Our aim was to locate the pressure at which Li5BrCl4 (Immm) has a lattice parameter b of 4.826 Å, allowing a deviation of 0.020 Å, and we did this through a series of PBEsol calculations in VASP. The calculations could only be carried out at 0, 2.5, 5, 7.5 and 10 GPa, so the answer has to be read from these settings.

The search opened with a run at 0 GPa, which gave 5.144 Å. The value obtained so far was too high, and since pressure usually shortens the lattice parameters, the search moved to 5 GPa, which gave 4.949 Å. Drawing a straight line through the two most recent results puts the target near 8.2 GPa. We therefore chose 7.5 GPa, which is as close as the settings allow, and found 4.879 Å. From a linear estimate based on the last two runs we expected the target at about 9.4 GPa, so we ran at 10 GPa, the closest setting available, and obtained 4.820 Å. The result matches the target of 4.826 Å within the tolerance, and with four runs made the search was finished.